Target maximum atomic spin moment: candidates from crystals that contain lead

The question is which of 9 crystals that contain lead has a maximum atomic spin moment of 4.739 μB, to within 0.200 μB. The maximum atomic spin moment is calculated for one candidate at a time with LDA in CP2K. The volume per atom of each candidate is known from earlier calculations:

| candidate | structure | volume per atom (Å³) |
|---|---|---|
| ZrMn2PbO6 | R3 | 11.329 |
| TiAl2PbO6 | P-3m1 | 10.838 |
| Mn4PbTe4Se | R3m | 30.439 |
| TiZnPbS4 | R3m | 21.253 |
| CaMnPb | P4/nmm | 23.900 |
| Co3Pb2 | R-3m | 15.588 |
| Fe3Pb2 | R-3m | 16.115 |
| FePbO2 | P4/mmm | 13.079 |
| MnPbI4 | R-3m | 34.722 |

Earlier results for crystals that contain lead show that those with a larger volume per atom mostly have a larger maximum atomic spin moment, which guides the choice here.

A first run on TiAl2PbO6 returns a maximum atomic spin moment of 0.000 μB. The value falls short, so we pick Mn4PbTe4Se, with a larger volume per atom of 30.439 Å³. Result: 4.794 μB. That is the one. Two runs in all.